At which pressure would the density of ZnSn2O3 (P4/nmm) come to 6.006 g/cm³, within 0.010 g/cm³? This was determined by LDA calculations in SIESTA 5.4.2. Runs were possible only at the following settings: 0, 0.5, 1 and 2 GPa.

At 0 GPa, the first run gave 5.890 g/cm³. Because pressure raises the density, a result that was too low indicated which side to search next. The workflow ran 0.5 GPa and obtained 5.948 g/cm³. The last two runs, joined by a straight line, pointed to about 1.00 GPa. At 1 GPa, the closest available setting, the result was 6.002 g/cm³. The target was reached at 1 GPa, with 6.002 g/cm³, after three runs.

The runs are tabulated below in the order in which they were performed.

```
pressure (GPa)  density (g/cm³)
0                         5.890
0.5                       5.948
1                         6.002
```